Target lattice thermal conductivity at 300 K among crystals of two elements

Here I try to find, out of 9 crystals of two elements, one whose lattice thermal conductivity at 300 K is 107.54 W/(m K) within 2.00 W/(m K). Each candidate is calculated separately with PET-MAD-S 1.6+D3(BJ) in UPET.

From earlier calculations, I already have the transverse speed of sound for every candidate:

```json
[
  {"candidate": "MgTe (wurtzite)", "transverse speed of sound (km/s)": 1.8},
  {"candidate": "CdTe (zinc blende)", "transverse speed of sound (km/s)": 1.4},
  {"candidate": "ZnO (zinc blende)", "transverse speed of sound (km/s)": 2.6},
  {"candidate": "GaP (wurtzite)", "transverse speed of sound (km/s)": 3.5},
  {"candidate": "SrTe (rock salt)", "transverse speed of sound (km/s)": 2.2},
  {"candidate": "AlSb (zinc blende)", "transverse speed of sound (km/s)": 2.5},
  {"candidate": "CdSe (zinc blende)", "transverse speed of sound (km/s)": 1.6},
  {"candidate": "SrO (rock salt)", "transverse speed of sound (km/s)": 3.5},
  {"candidate": "InP (wurtzite)", "transverse speed of sound (km/s)": 2.5}
]
```

Among crystals of two elements, those with a higher transverse speed of sound have mostly shown a higher lattice thermal conductivity at 300 K in earlier results. I relied on this when selecting candidates.

The first candidate is ZnO, with a lattice thermal conductivity at 300 K of 64.35 W/(m K). To bring the value up, I pick GaP, with a higher transverse speed of sound (3.5 km/s), and get 107.88 W/(m K). With this result, the search is complete. This is the crystal I was after.